For Mg2SiO4 (P-3m1), a volume per atom of 10.503 Å³ is targeted, with a tolerance of 0.010 Å³. The strain along [0001] under uniaxial stress is varied, and each setting is calculated with PBEsol in the unnamed code. The available runs cover the settings -1, 0, +1 and +2 %. No other setting can be run.

Starting at 0 %, the calculation returns 10.482 Å³. It is known that stretching a crystal usually gives it more volume. With the current value too low, this fixes the side on which the next setting lies. The run at +1 % gave 10.535 Å³. No available setting gives a result within the tolerance. The target of 10.503 Å³ is bracketed by the neighbouring settings 0 % and +1 %. Of these, 0 % comes closest, with 10.482 Å³. A straight line through the two results meets the target at roughly +0.4 %.